**Matching a chosen volume per atom within crystals that contain aluminium**

Aim: among 10 crystals that contain aluminium, find one with a volume per atom of 16.7 Å³, within 0.5 Å³. Candidates are calculated one by one with LDA in Quantum ESPRESSO.

Below are the candidates and their already known mean atomic mass.

```json
[
  {"candidate": "Al4CuIr (P4/mmm)", "mean atomic mass (u)": 60.62},
  {"candidate": "Al3PtRhIr (P4mm)", "mean atomic mass (u)": 95.19},
  {"candidate": "Al2Cu (antifluorite)", "mean atomic mass (u)": 39.17},
  {"candidate": "AlInO3 (R3m)", "mean atomic mass (u)": 37.96},
  {"candidate": "AlGa3As3P (Pm)", "mean atomic mass (u)": 61.49},
  {"candidate": "Y6AlPbC2 (P4/mmm)", "mean atomic mass (u)": 79.16},
  {"candidate": "AlGa4InN6 (Cm)", "mean atomic mass (u)": 42.06},
  {"candidate": "LiAlO2 (P4_12_12)", "mean atomic mass (u)": 16.48},
  {"candidate": "Al3As2P (P3m1)", "mean atomic mass (u)": 43.63},
  {"candidate": "AlCuO2 (P6_3/mmc)", "mean atomic mass (u)": 30.63}
]
```

In earlier results for crystals that contain aluminium, the volume per atom was mostly larger where the mean atomic mass was higher. This rule, limited to crystals that contain aluminium, informs the selection. Al4CuIr is calculated first and gives 15.9 Å³. That is too low, so next comes a crystal with a higher mean atomic mass: Y6AlPbC2, at 79.16 u. It gives 22.1 Å³. Linear estimate from the last two results: a mean atomic mass of about 63.01 u. The closest remaining candidate is AlGa3As3P, at 61.49 u. It gives 21.5 Å³. The search ended without a match. The results so far and the rule guiding the search put the mean atomic mass of the wanted crystal between 60.62 u and 61.49 u. No untried candidate falls in that range. The closest result was that of Al4CuIr, at 15.9 Å³.